## Which pressure gives GaInSeS (P-6m2) the wanted minimum direct gap

Runs with r2SCAN0 in VASP 6.6.1 are used to locate the pressure at which the minimum direct gap of GaInSeS (P-6m2) equals 2.73 eV, within 0.03 eV. All structures had been relaxed with PBE+D3(BJ) prior to the calculations. Settings that can be run are limited to 0, 2, 4 and 6 GPa.

First run at 4 GPa: 2.65 eV. Result too low, direction unknown from one point. Run at 0 GPa gives 2.44 eV. A straight line through the last two runs reaches the target at about 5.5 GPa. Nearest available setting 6 GPa: 2.79 eV. Between 4 GPa and 6 GPa there is no further setting, and the target 2.73 eV lies between their results without either being within tolerance. Nearest result: 2.79 eV, from 6 GPa. Estimated crossing by straight line: about 5.1 GPa.